Here we search among 11 crystals of space group Pm for one with a maximum zone-centre phonon frequency without LO shift of 348 cm⁻¹, within 7 cm⁻¹. Each candidate is calculated in turn with PBE+D3(BJ) in VASP. The mean atomic mass of each candidate is already known and is listed below.

| candidate | mean atomic mass (u) |
|---|---|
| ScNbP2I2 | 75.60 |
| ZrPtP2Cl2 | 69.86 |
| ZrHfP2Cl2 | 67.09 |
| Zr3HfSe6S2 | 82.51 |
| Ga4Te2SeS | 80.64 |
| Bi3SbTe5Se | 146.57 |
| WMo3Se3S5 | 72.41 |
| Ga4Se3S | 68.48 |
| In4Se3S | 91.03 |
| Al4Se3S | 47.11 |
| HfPtSe2S2 | 99.27 |

Among crystals of space group Pm, a higher mean atomic mass has mostly gone together with a lower maximum zone-centre phonon frequency without LO shift in earlier results. This helps us decide which candidate to try. For the first candidate, Ga4Te2SeS, the calculation gives 307 cm⁻¹. That is too low, so next comes a crystal with a lower mean atomic mass: Ga4Se3S, whose mean atomic mass is 68.48 u. It gives 320 cm⁻¹. The value is too low. ZrHfP2Cl2 has a lower mean atomic mass, namely 67.09 u, so it comes next, giving 353 cm⁻¹. So this is the crystal in question, and no further candidates need to be checked.